### Search among films with (010) faces for a target net spin moment per atom

Which of 10 films with (010) faces has a net spin moment per atom of 1.00 μB, within 0.08 μB? To answer this, I calculated the net spin moment per atom of one candidate after another with PBEsol in SIESTA 5.4.2. The density of states near the Fermi level of each candidate is known from earlier calculations and is listed below.

| candidate | crystal structure | film | DOS within 0.2 eV of the Fermi level (states/eV per atom) |
|---|---|---|---|
| Mn2Fe3Co5(010) | – | 10 Å, Mn at the surface | 0.968 |
| FeB4(010) | Pnnm | 5.3 Å | 0.435 |
| NaCoO2(010) | Pmmn | 6.5 Å | 0.659 |
| Fe2Co2NiPt(010) | Amm2 | 3.6 Å | 1.384 |
| FeCo(010) | – | 10 Å, Fe at the surface | 0.899 |
| Zr2Ti2CrN5(010) | Immm | 8.7 Å | 0.362 |
| Hf2V2SeO7(010) | – | 13 Å, Se at the surface | 0.557 |
| CoPt2Rh(010) | C2/m | 5.4 Å | 1.664 |
| Sr3Fe2O5(010) | Immm | 7.6 Å | 0.465 |
| Fe3NiSi2(010) | Amm2 | 7.8 Å | 0.689 |

In earlier results for films with (010) faces, the ones whose density of states near the Fermi level is higher mostly have a net spin moment per atom that is larger. This trend, which I apply only within films with (010) faces, guided the choice. Starting with Mn2Fe3Co5(010), I obtain 2.30 μB. Because this is too high, I picked FeB4(010) next, with a lower density of states near the Fermi level (0.435 states/eV per atom). The calculation yields 0.09 μB. A linear estimate from the last two points gives a density of states near the Fermi level of about 0.654 states/eV per atom, so I chose NaCoO2(010), whose density of states near the Fermi level of 0.659 states/eV per atom is the nearest among the remaining candidates. This gives 0.49 μB. Drawing a straight line through the two most recent results gives a density of states near the Fermi level of roughly 0.945 states/eV per atom. I therefore calculated FeCo(010) (0.899 states/eV per atom), the nearest candidate left, and obtained 2.23 μB. From a linear estimate based on the last two results, the target corresponds to a density of states near the Fermi level near 0.729 states/eV per atom. The closest remaining candidate is Fe3NiSi2(010), with 0.689 states/eV per atom. Its result is 1.00 μB. This crystal is therefore the one I was looking for.